The strain normal to the plane of Ti2NbMoS8 (C2/m) should reach 0.455 % within 0.090 %. The biaxial strain in the (100) plane is varied to find the point. Method: GFN1-xTB, program: tblite 0.8.0. The choice is limited to -1, -0.5, +0.5 and +1 %. Runs at other settings are not possible.

The first run is at +0.5 %. It gives -0.453 %. The value so far is too low. It is known that a crystal that is stretched in a plane usually gets thinner across it. So the next setting is -1 %. It gives 0.945 %. Drawing a straight line through the two latest runs points to about -0.47 %. So the next run is at -0.5 %, which gives 0.487 %. This lies within the tolerance. The search ends.

The runs described so far are collected in the table below, first to last.

```
strain (%)  normal strain (%)
0.5                    -0.453
-1                      0.945
-0.5                    0.487
```